### Finding a crystal with a wanted ionisation energy among films with (010) faces that contain nitrogen

Using HSE06 in VASP, we will calculate the ionisation energy of 8 films with (010) faces that contain nitrogen one by one until we find one at 4.22 eV, allowing a deviation of 0.10 eV. As a preparation step, all crystal structures were relaxed with PBEsol.

The table below collects the band gap for all candidates, known from earlier calculations.

```
candidate	crystal structure	film	band gap (eV)
ScInN2(010)	–	9 Å, Sc at the surface	2.410
ZnGeN2(010)	Pna2_1	16.0 Å	2.950
YScIn2N4(010)	–	9 Å, Y at the surface	2.286
Al2In2PN3(010)	Cm	5.3 Å	1.860
Si2N2O(010)	Cmc2_1	8.3 Å	4.468
Lu3InN4(010)	C2/m	8.3 Å	1.266
Zn2NCl(010)	Pna2_1	10.9 Å	3.412
TiSiN2O(010)	Cc	11.6 Å	3.063
```

Earlier results for films with (010) faces that contain nitrogen show that those with a larger band gap mostly have a higher ionisation energy. We can use this to guide the choice.

1. First on the list is YScIn2N4(010), which gives an ionisation energy of 4.01 eV.
2. This is too low, so a crystal with a larger band gap is taken next: ZnGeN2(010), with 2.950 eV. It gives 6.85 eV.
3. From the last two results, a linear estimate points to a band gap of roughly 2.335 eV. We try ScInN2(010), whose band gap of 2.410 eV is nearest, and obtain 4.65 eV.

So far the search has not found a match. From the results and the rule that guided the search, the crystal we want should have a band gap between 2.286 eV and 2.410 eV, yet none of the remaining candidates falls in that range. The closest result came from YScIn2N4(010), with 4.01 eV.